Target: a lattice parameter b of 2.717 Å ± 0.002 Å for PtIrRuMo3 (Amm2). Setting varied: pressure. Method: r2SCAN, run in VASP. Only the settings 0, 4, 8, 12 and 16 GPa are available for runs.

The search starts at 0 GPa, which gives 2.760 Å. The result so far is too high. As pressure usually shortens the lattice parameters, the search moves to 4 GPa, which yields 2.748 Å. The last two runs give a linear estimate of about 14.3 GPa. At 16 GPa, the nearest available setting, the result is 2.716 Å. That is within the tolerance. The search stops here, after three runs.